This example searches among 11 crystals that contain chromium. The goal is a maximum zone-centre phonon frequency without LO shift of 647 cm⁻¹, within 10 cm⁻¹. Each run calculates one candidate with PET-OMat-S in UPET.

Earlier calculations give the bulk modulus of each candidate. They are listed below.

\begin{tabular}{lr}
\hline
candidate & bulk modulus (GPa) \\
\hline
Ta2Nb2CrWN6 (P-6) & 276 \\
CaCr4CoO8 (F-43m) & 156 \\
Cr5AlSi4 (P4/mmm) & 130 \\
MgCr4Ga (P4/nmm) & 90 \\
CrWMo6N8 (Pm) & 347 \\
Nb2CrN3 (I4/mmm) & 270 \\
Zr2Nb2CrC5 (R-3m) & 245 \\
Nb4Cr2C3 (P-3m1) & 203 \\
TiVCr4C4 (C2/m) & 204 \\
Hf2Cr3N5 (I4/mmm) & 200 \\
Cr5NiTe6 (P-3m1) & 49 \\
\hline
\end{tabular}

Earlier results for crystals that contain chromium show that those with a higher bulk modulus mostly have a higher maximum zone-centre phonon frequency without LO shift. We use this to choose the next candidate.

For MgCr4Ga, the first candidate, we get 321 cm⁻¹. This is too low. So we pick a crystal with a higher bulk modulus: Zr2Nb2CrC5, with 245 GPa. It gives 641 cm⁻¹. This crystal meets the target of 647 cm⁻¹. We stop after two runs.